For GeSn (Imm2), which strain along [010] under uniaxial stress gives a volume per atom of 28.940 Å³, within 0.020 Å³? Each run is a PBEsol calculation in VASP. The calculations can be done at 0, +1.2, +2.4 and +3.6 % and at no other setting.

A first calculation at +3.6 % yields 29.087 Å³.

Because stretching a crystal usually gives it more volume and the current value is too high, the next setting to try is +1.2 %. This yields 28.773 Å³.

By a linear estimate the target lies near +2.5 %. The nearest setting available is +2.4 %. Result: 28.927 Å³.

This lies within the tolerance. The search ends.